Tuning of the uniaxial stress of Ta2NbCo9 (P4/mmm) by strain along [110] under uniaxial stress

Sought is the strain along [110] under uniaxial stress at which Ta2NbCo9 (P4/mmm) has a uniaxial stress of 5.2 GPa, within 0.6 GPa. Calculations with PBE in GPAW are used. Results can be obtained at -1.5, -0.75, +0.75 and +1.5 % and at no intermediate or additional settings.

The first run, at -1.5 %, gives -5.9 GPa. It is known that more stretching needs more tensile stress. With the current value too low, -0.75 % was therefore chosen next, and -2.9 GPa was obtained. A straight line through the last two runs reaches the target at about +1.27 %. The nearest available setting is +1.5 %, which gives 5.2 GPa. This is within the tolerance, and the search ends.